In this part I wanted to find out which of 15 crystals of three elements has an estimated Vickers hardness of 3.66 GPa, within 0.30 GPa. I calculated the estimated Vickers hardness for one candidate at a time with PET-MAD-S 1.6+D3(BJ) in UPET.

I started from earlier calculations of the formation energy, which I collected for all candidates in this table:

<table>
<tr><th>candidate</th><th>structure</th><th>formation energy (eV/atom)</th></tr>
<tr><td>In6BAs7</td><td>R3m</td><td>-0.1695</td></tr>
<tr><td>Al4BSb5</td><td>Imm2</td><td>-0.0352</td></tr>
<tr><td>Al5As3P2</td><td>Imm2</td><td>-0.6409</td></tr>
<tr><td>Ga4AsP3</td><td>Pm</td><td>-0.4837</td></tr>
<tr><td>In3As2P</td><td>P3m1</td><td>-0.3604</td></tr>
<tr><td>AlIn4As5</td><td>R3m</td><td>-0.3980</td></tr>
<tr><td>AlGa4As5</td><td>R3m</td><td>-0.4747</td></tr>
<tr><td>Al5Sb4As</td><td>I-4</td><td>-0.2867</td></tr>
<tr><td>Ga3In2N5</td><td>C2</td><td>-0.4668</td></tr>
<tr><td>GaIn5P6</td><td>P-4m2</td><td>-0.3730</td></tr>
<tr><td>Al5As3P2</td><td>I-4m2</td><td>-0.6397</td></tr>
<tr><td>Al4AsP3</td><td>Pm</td><td>-0.6766</td></tr>
<tr><td>Al2PN</td><td>Pmc2_1</td><td>-0.9779</td></tr>
<tr><td>Ga3In2N5</td><td>I-4m2</td><td>-0.4480</td></tr>
<tr><td>In3AsP2</td><td>Cm</td><td>-0.3541</td></tr>
</table>

Among crystals of three elements, a higher formation energy mostly goes with a lower estimated Vickers hardness, according to earlier results. This helped me decide which candidate to try.

The search started with AlGa4As5, whose estimated Vickers hardness turned out to be 6.19 GPa. Since the result was above the target, I moved to a higher formation energy and tried Al5Sb4As (-0.2867 eV/atom), which gave 4.55 GPa. I drew a straight line through my last two results, which reaches the target at a formation energy of roughly -0.1847 eV/atom. I therefore chose In6BAs7, whose formation energy is -0.1695 eV/atom, and got 3.67 GPa. That meets the target of 3.66 GPa within the tolerance, so this is the crystal I wanted, found after three runs.